SiGe (Pmma): thickness of a hydrogen-capped film with (001) faces for a specified electron affinity

At which thickness of a hydrogen-capped film with (001) faces does SiGe (Pmma) have an electron affinity of 3.58 eV, within 0.02 eV? This is determined with HSEsol calculations in VASP. Structural relaxation was done separately, with PBEsol, before these runs. Runs are possible only at 5.5, 11.1, 16.6 and 22.2 Å.

The first run, at 5.5 Å, gives 3.08 eV. The opening run at the end of the available range fell short of the target. With one side excluded, 11.1 Å is tried next. It gives 3.43 eV. Right direction, too short a step. At 16.6 Å the result is 3.59 eV. The target is met within the tolerance, which ends the search.